# Search for a target effective hole mass among crystals that contain aluminium

Which of 12 crystals that contain aluminium comes to an effective hole mass of 1.63 mₑ, within 0.06 mₑ, was determined through successive revTPSS calculations in VASP 6.6.1, one candidate per run. All calculations start from geometries that had been relaxed with PBEsol. Values of the band gap from earlier calculations are available for all candidates and are given in the table.

```
candidate    structure  band gap (eV)
Sc2AlIn3N6        Amm2          1.251
LaLuAl2O6          R32          4.986
ScAl2GaN4           Pm          2.982
SrHfAl2O6       P4/mmm          2.152
AlIn2As3          Imm2          0.552
Y2ScAlGa4N8       P3m1          1.782
Al3In2AsP4         R3m          1.352
YScAl3N5            Cm          1.405
AlGa2SbP2        I-4m2          0.589
ScAlGa2N4        P-42m          2.457
Al2Ga2B3As7      I-4m2          0.630
Al2InAsP2         P3m1          0.735
```

Earlier results for crystals that contain aluminium show that those with a larger band gap mostly have a larger effective hole mass, and this trend guided the choice.

1. The first candidate is SrHfAl2O6, whose effective hole mass comes out as 0.81 mₑ.
2. The result lies below the target, and the search moves to a larger band gap. For ScAl2GaN4 (2.982 eV) the calculation yields 3.09 mₑ.
3. The straight line connecting the two most recent results reaches the target at a band gap of about 2.451 eV, so ScAlGa2N4, with 2.457 eV, is calculated next. It gives 1.61 mₑ.

After three runs, ScAlGa2N4 gives 1.61 mₑ, which satisfies the target.